# Screening beryllium-doped crystals that contain arsenic for a target maximum gap near the Fermi level

Among 10 beryllium-doped crystals that contain arsenic, a crystal with a maximum gap near the Fermi level of 0.460 eV, within 0.030 eV, was sought. Candidates were calculated one after another with PBEsol in VASP 6.6.1. Earlier calculations had provided the distance to the site's neighbours for every candidate. These values are given in the following table.

| candidate | crystal structure | defect | mean distance to neighbours (Å) |
|---|---|---|---|
| Al5As4P | I-4m2 | Be-doped, cell of 50 atoms | 2.2707 |
| AlGaIn2As4 | I-4 | Be-doped, cell of 32 atoms | 2.2768 |
| GaAl3As4 | P-43m | Be-doped, cell of 32 atoms | 2.2758 |
| Al6As5P | P3m1 | Be-doped, cell of 36 atoms | 2.2740 |
| AlGa2As2P | Pm | Be-doped, cell of 24 atoms | 2.2498 |
| MgGeAs2 | I-42d | Be-doped, cell of 40 atoms | 2.3223 |
| AlGa3Sb2As2 | P-4m2 | Be-doped, cell of 32 atoms | 2.4193 |
| AlAs | zinc blende | Be-doped, cell of 32 atoms | 2.2758 |
| Al2SbAs | R3m | Be-doped, cell of 28 atoms | 2.3736 |
| B3AsP2 | Pmm2 | Be-doped, cell of 24 atoms | 2.0763 |

In selecting candidates, I relied on the trend found earlier for beryllium-doped crystals that contain arsenic: those with a larger distance to the site's neighbours mostly showed a smaller maximum gap near the Fermi level.

First, Be-doped Al5As4P was calculated, with a result of 1.247 eV. The result was too high. A candidate with a larger distance to the site's neighbours was therefore chosen, Be-doped AlGa3Sb2As2 at 2.4193 Å, and it gave 0.379 eV. A straight line through the last two results gave about 2.4054 Å for the distance to the site's neighbours at the target. The candidate left closest to this was Be-doped Al2SbAs, at 2.3736 Å, and it gave 0.478 eV. This crystal met the target within the tolerance, which concluded the search after three runs.